Crystals of space group Pm screened by minimum direct gap

The aim was to find which of 10 crystals of space group Pm had a minimum direct gap of 2.73 eV, within 0.05 eV. The minimum direct gap was calculated with PBEsol in VASP, one candidate at a time. Values of the formation energy, taken from earlier calculations, were available for all candidates and are listed below.

| candidate | formation energy (eV/atom) |
|---|---|
| Sc2GaInN4 | -1.011 |
| Sc2Zn2AlGaO8 | -2.630 |
| MgZn2SnO4 | -1.645 |
| Ga4As3P | -0.322 |
| Cs2Y2S3O | -2.069 |
| Al5GaP6 | -0.544 |
| Mg2ZnCdSe4 | -0.899 |
| Hf3SiGe2N8 | -0.996 |
| Si2Sn | 0.126 |
| Mg4Te2SeS | -1.031 |

For crystals of space group Pm, earlier results showed that the minimum direct gap was mostly smaller where the formation energy was higher. The search made use of this. First, MgZn2SnO4 was calculated, giving 1.65 eV. The value lay below the target. Sc2Zn2AlGaO8, with a lower formation energy of -2.630 eV/atom, was calculated next and gave 2.74 eV. With this result, the crystal that had been sought was found after two runs.